Aim: find the biaxial strain in the (001) plane at which AlNi (CsCl type) has a volume per atom of 11.891 Å³, within 0.010 Å³. The runs use PBEsol in GPAW 26.7.0. We can run at 0, +0.75, +1.5 and +2.25 % and at no other settings.

Starting at 0 %, the result is 11.776 Å³.
Current result too low. Physically, stretching a crystal usually gives it more volume. That points towards +0.75 %, which returns 11.820 Å³.
On a straight line through the last two results, the target would lie at about +1.96 %. The nearest setting to hand is +2.25 %. It gives 11.987 Å³.
A straight line through the last two runs reaches the target at about +1.39 %. The nearest setting available is +1.5 %, which gives 11.893 Å³.
That is within the tolerance of the target, so the search stops here after four runs.